For InCdAgSe3 (Cm) I look for the thickness of a film with (010) faces that brings the mean nearest-neighbour distance to 2.567 Å, give or take 0.002 Å, using r2SCAN in the unnamed code. Runs are possible at 4.3, 6.4, 8.5 and 10.7 Å only, so I have to work with those points.

First run at 10.7 Å: 2.581 Å. With the first run at an end of the range and its value too high, only settings on one side remain. I tried 8.5 Å and got 2.574 Å. Right direction, too small a step. Next run at 4.3 Å: 2.548 Å. The results at 4.3 Å and 8.5 Å bracket the target. I try 6.4 Å, in between, and get 2.568 Å. The result matches the target of 2.567 Å closely enough, so I end the search.